## Searching over the pressure for a wanted longitudinal speed of sound of Al2Cu (I4/mcm)

We look for the pressure at which Al2Cu (I4/mcm) has a longitudinal speed of sound of 6.28 km/s. A result within 0.03 km/s of this counts as a match. All runs use PET-OMAD-S in UPET. The settings available to us are limited to 0, 1.5, 3 and 6 GPa, so the search has to stay within these values.

As a starting point we choose 0 GPa, and the calculation gives 5.74 km/s. With 3 GPa, the next run gives 6.03 km/s. We chose this setting because the first run, made at one end of the range, gave a value that was too low, which leaves only the settings on one side. A straight line through the last two runs reaches the target at about 5.6 GPa. The nearest setting available is 6 GPa, and it gives 6.26 km/s. We have reached 6.28 km/s within the tolerance, and the search ends here.